We seek the biaxial strain in the (100) plane at which the volume per atom of W2SeS3 (Cm) equals 18.58 Å³ to within 0.05 Å³. The calculations use PBE+D3(BJ) as implemented in the unnamed plane-wave code. Runs are limited to -2, -1, 0, +1 and +2 %, and no intermediate settings are available.

The initial calculation at 0 % yields 18.03 Å³. Physically, stretching a crystal usually gives it more volume. As the value so far is too low, the next run was made with +1 %, which yields 18.30 Å³. The last two results define a straight line that meets the target at about +2.0 %. At +2 %, the nearest setting available, the value is 18.57 Å³. This lies within the tolerance, and the search is complete after three runs in total.